This search determines the shear strain between [1-100] and [11-20] that brings the band gap of In2O3 (R-3c) to 2.735 eV, within 0.005 eV. Calculations use HSE06 and are performed in VASP. Runs are available only at the following settings: 0, +2.25, +4.5 and +6.75 %.

First run: setting 0 %, result 2.764 eV. The initial run, at the outermost available setting, gave a value that is too high. One side of the range is left. +4.5 % is tried next and yields 2.703 eV. A straight line through the two most recent results crosses the target at approximately +2.1 %. Calculated at +2.25 %: 2.737 eV. This value lies within the tolerance around the target of 2.735 eV, so the search stops here.